Using PET-OMat-S in UPET, we search for the strain along [001] under uniaxial stress at which the uniaxial stress of TaNbC2 (Cm) equals 3.9 GPa, give or take 0.4 GPa. Calculations are available only at -1, -0.5, +0.5 and +1 %, so the answer has to be one of these settings.

The search opens with a run at +0.5 %, which gives 2.0 GPa.

Because more stretching needs more tensile stress and the current value is too low, the search moves to +1 %. The result there is 3.9 GPa.

This is within the tolerance, so the search ends here.